The aim is to find the biaxial strain in the (001) plane at which the minimum direct gap of ZrTiO4 (I-4m2) reaches 2.401 eV, within 0.008 eV. This is determined by a series of PBE calculations in SIESTA 5.4.2. Calculations are available only at the following settings: -1, 0, +1 and +2 %.

A first calculation is made at 0 % and returns 2.474 eV.

The result lies above the target. To establish which way to proceed, the calculation is repeated at +1 %, with the result 2.419 eV.

The last step moved in the right direction but not far enough. The next run is therefore made further on, at +2 %, and gives 2.379 eV.

The adjacent settings +1 % and +2 % enclose the target of 2.401 eV between their results, and no further setting lies between them. Neither result is within the tolerance. The closest result is that of +1 %, 2.419 eV, and a straight line between the two reaches the target near +1.5 %.